Target: a net spin moment per atom of 0.828 μB for NbMnAs2 (P-3m1), tolerance 0.010 μB. Variable: biaxial strain in the (0001) plane. Calculations: r2SCAN in VASP 6.6.1. The geometries used here come from an earlier relaxation with PBEsol. The accessible settings are limited to -2, -1, 0, +1 and +2 %.

The search starts at 0 %, which gives 0.743 μB.
With the value too low and no direction yet known, the next setting is +1 %. Result: 0.828 μB.
This is within tolerance of the target, and the search ends.